### Screening of films with (110) faces for a given electron affinity

The aim was to find which of 9 films with (110) faces has an electron affinity of 4.361 eV, within 0.090 eV. Candidates were calculated one after another using TPSS in VASP. The geometries come from an earlier relaxation with r2SCAN. The table below lists the band gap of each candidate, taken from earlier calculations.

| candidate | crystal structure | film | band gap (eV) |
|---|---|---|---|
| ZnSe(110) | zinc blende | 8.0 Å | 2.124 |
| GaAgSe2(110) | I-42d | 8.4 Å | 1.588 |
| NaI(110) | rock salt | 11.3 Å | 3.518 |
| ZnO(110) | zinc blende | 6.4 Å | 1.443 |
| AlP(110) | zinc blende | 17.4 Å | 1.268 |
| InSb(110) | zinc blende | 11.7 Å | 0.657 |
| ZnF2(110) | rutile | 10.2 Å | 3.348 |
| Na2PtH6(110) | Fm-3m | 7.7 Å | 4.081 |
| SnO2(110) | rutile | 13.5 Å | 1.066 |

In earlier results for films with (110) faces, crystals whose band gap is larger mostly have a smaller electron affinity. We rely on this trend when selecting candidates.

We started with ZnSe(110), which gave 3.611 eV. Since the value was below the target, we chose a crystal with a smaller band gap. The choice was ZnO(110), at 1.443 eV, which gave 4.394 eV. It is therefore the crystal that was looked for. The search required two runs.